The search covers 13 crystals of space group I-4m2. Minimum optical phonon frequency is calculated successively with PET-OMat-S in UPET 0.3.1 until a value within 5 cm⁻¹ of 122 cm⁻¹ is found. For each candidate, the bulk modulus from earlier calculations is listed below.

```
candidate	bulk modulus (GPa)
Ga3In2As4P	56
Mg4CdSe3S2	48
Li2NiCuO4	121
MgZn2SeS2	59
Si2BiSbO8	138
GaIn2P3	63
Ga2BAsP2	90
Si4PbC5	177
NbAl2Ir	171
CoRuB2	268
CdCu2O3	102
BeCd2Te2Se	44
Li2CoCuO4	114
```

Earlier results for crystals of space group I-4m2 show that those with a higher bulk modulus mostly have a higher minimum optical phonon frequency. This guides the choice of candidates. The search starts with Si2BiSbO8, which gives 94 cm⁻¹. The result falls short of the target. The next choice, NbAl2Ir, has a higher bulk modulus of 171 GPa and gives 125 cm⁻¹. The result matches 122 cm⁻¹, so this crystal is the one sought. The search ends after two runs.